Search for the biaxial strain in the (0001) plane that brings the density of MoS2 (P6_3/mmc) to 5.49 g/cm³, within 0.03 g/cm³, using LDA calculations in SIESTA 5.4.2. Calculations are limited to the settings -3, -1.5, 0, +1.5 and +3 %.

At 0 % the result is 5.23 g/cm³. −3 % next, because the value is too low and stretching a crystal usually lowers its density. Result: 5.49 g/cm³. Inside the tolerance, so search finished. Total: two runs.